**Determination of the share of Si replaced by Bi that yields a prescribed lattice parameter c in WSi2 (I4/mmm)**

Calculations with PBEsol in VASP are used to find the share of Si replaced by Bi for which WSi2 (I4/mmm) attains a lattice parameter c of 7.8134 Å, to within 0.0400 Å. The settings considered here are restricted to 0, 5.56, 10 and 25 %.

A first calculation at 5.56 % gives 7.9329 Å.

As the value lies above the target and one run alone does not indicate the trend, 10 % is tried next, giving 8.0196 Å.

The direction of the previous step was incorrect. At 0 %, on the other side, 7.8201 Å is obtained.

The target is thus reached within the tolerance, and the search was completed after three runs.

The calculations are summarised below in the order of their execution.

| share replaced (%) | c (Å) |
|---|---|
| 5.56 | 7.9329 |
| 10 | 8.0196 |
| 0 | 7.8201 |